# Search among point defects in crystals that contain hafnium for a target maximum gap near the Fermi level

From 9 point defects in crystals that contain hafnium, a crystal with a maximum gap near the Fermi level of 3.595 eV, within 0.100 eV, is to be found. Candidates are calculated singly with PBEsol in Quantum ESPRESSO.

The table below lists the change in volume per atom of every candidate, as obtained in earlier calculations.

| candidate | crystal structure | defect | change in volume (%) |
|---|---|---|---|
| Ba3Hf2SnO9 | P-3m1 | N-doped, cell of 30 atoms | 0.7 |
| ZrHf3O8 | P-42m | Sc-doped, cell of 24 atoms | 0.0 |
| HfTiO4 | Pmn2_1 | Sc-doped, cell of 24 atoms | 2.6 |
| Sr2HfTiO6 | I4/m | Nb-doped, cell of 40 atoms | 1.3 |
| Hf3TiO8 | P-43m | La-doped, cell of 48 atoms | 2.7 |
| Zr3HfO8 | Amm2 | Ti-doped, cell of 24 atoms | -1.7 |
| HfSi2SnO8 | I-4m2 | B-doped, cell of 36 atoms | -1.3 |
| HfTiSi2C4 | P3m1 | In-doped, cell of 32 atoms | 2.8 |
| ZrHfTi2O8 | Imm2 | Bi-doped, cell of 36 atoms | 3.5 |

Earlier results for point defects in crystals that contain hafnium show that those with a larger change in volume per atom mostly have a smaller maximum gap near the Fermi level. This is used to guide the choice of candidates.

1. In-doped HfTiSi2C4 is calculated first, giving 0.694 eV.
2. This is too low, so a crystal with a smaller change in volume per atom is taken next: Ti-doped Zr3HfO8, with -1.7 %. It gives 3.545 eV.

This crystal is therefore the one that was sought, and the search ends.